The task is to find the biaxial strain in the (100) plane at which Mn6GaAuC2 (P4/mmm) has a volume per atom of 11.832 Å³, within 0.010 Å³, using PBE in the unnamed code. Calculations are available only at the following settings: -0.5, 0, +0.5 and +1 %.

A first run is made at 0 %. It gives 11.901 Å³.

It is known that stretching a crystal usually gives it more volume. As the value is too high, the search moves to -0.5 % and obtains 11.834 Å³.

The result meets the target of 11.832 Å³ within the tolerance, so no further run is needed. The search took two runs.